Finding the biaxial strain in its plane at which the minimum direct gap of SiGeSn2Se8 (single layer) is 0.429 eV, within 0.006 eV, took several LDA calculations in CP2K, which I describe below. The settings open to us are 0, +1.2, +2.4 and +4.8 %, and no other values can be run.

The first run, at 0 %, gave 0.296 eV. With the first run at the very end of the range and its value too low, there was just one direction left to go. +1.2 % came next and gave 0.380 eV. Drawing a straight line through the last two results puts the target at roughly +1.9 %. The closest setting I could use was +2.4 %, and there the result was 0.417 eV.

Since the last step helped but did not go far enough, I pushed on to +4.8 %, where the result was 0.433 eV. Since this lies within the tolerance, the search was complete after four runs. Exactly 0.429 eV would lie at about +4.20 %, going by an interpolation between the runs.